**Dependence of the change in volume per atom of VSnS4 (Cmmm) on pressure**

The target is a change in volume per atom of −1.1 % ± 0.1 % for VSnS4 (Cmmm). The pressure is varied, and each setting is evaluated with AM05 in SIESTA 5.4.2. The runs are restricted to the settings 0.5, 1, 1.5 and 2 GPa.

At 0.5 GPa, the first calculation yielded −0.6 %.

The first run was made at the extreme end of the available settings, and its result was too high. Only settings on one side therefore remain, and 1 GPa was taken next. It gave −1.2 %. This lies within the tolerance, and the search was completed.